The aim here is to find the pressure at which PrBi2IO4 (P4/mmm) attains a mean nearest-neighbour distance of 2.3911 Å, to within 0.0040 Å. The answer comes from calculations with PBEsol, run in the unnamed code. Calculations are available only at the following settings: 0, 4, 8, 12 and 16 GPa.

A first calculation at 16 GPa yields 2.3588 Å.

It is well established that pressure usually brings the atoms closer together. As the current result was too low, the setting 8 GPa was the sensible next choice, and it returned 2.3930 Å.

This meets the target within the tolerance, and two runs were needed in all.